## A hunt through crystals of space group Cm that contain nitrogen for a target density

Here the goal is a density of 9.6 g/cm³, to within 0.3 g/cm³, and the candidates are 12 crystals of space group Cm that contain nitrogen. Using PBEsol in Quantum ESPRESSO 7.5, we calculate them one at a time.

Here is the known mean atomic mass for each candidate:

| candidate | mean atomic mass (u) |
|---|---|
| YScIn2N4 | 52.4 |
| Y3Sc2GaN6 | 42.5 |
| In2PN | 68.7 |
| Ga2PN | 46.1 |
| YSc2Ga3N6 | 39.3 |
| ScAl2B5N8 | 16.6 |
| TaNb3As2N2 | 79.7 |
| Ta2V3CN4 | 58.3 |
| KNO2 | 21.3 |
| TiWCN | 64.4 |
| Zr3Nb3CN5 | 52.9 |
| Al2PN | 24.7 |

The choice is guided by a pattern seen earlier in crystals of space group Cm that contain nitrogen. Those whose mean atomic mass is higher mostly have a higher density. The first candidate is KNO2, with a density of 1.9 g/cm³. The value lies below the target. A crystal with a higher mean atomic mass should help, so In2PN (68.7 u) is next, giving 5.7 g/cm³. The result is below the target, so we turn to a crystal with a higher mean atomic mass, namely TaNb3As2N2 (79.7 u), which gives 9.6 g/cm³. This crystal fits the target of 9.6 g/cm³, and the search ends here.